A minimum direct gap of 7.70 eV, within 0.20 eV, is the target. The 12 candidates are crystals of space group R-3c that contain oxygen, and each is calculated individually with HSE06@PBE in GPAW. Structural relaxation preceded these calculations and was done with PBE.

The candidates and their known mean atomic masses are listed below.

```
candidate  mean atomic mass (u)
GaBiO3                     65.3
Cs6Br4O                   103.0
AlBO3                      17.2
MgCO3                      16.9
InBO3                      34.7
K3CO3F                     24.5
CdSiO3                     37.7
GaBO3                      25.7
Ga2O3                      37.5
GaInO3                     46.5
LaGaO3                     51.3
LaAlO3                     42.8
```

The choice of candidates rests on earlier results for crystals of space group R-3c that contain oxygen. In these, the minimum direct gap is mostly smaller where the mean atomic mass is higher. The first calculation is for CdSiO3. It yields a minimum direct gap of 4.11 eV. Since the result is too low, MgCO3 is chosen next for its lower mean atomic mass of 16.9 u. It yields 7.63 eV. The target was 7.70 eV, and this result lies within the tolerance. This crystal is therefore the one that was sought.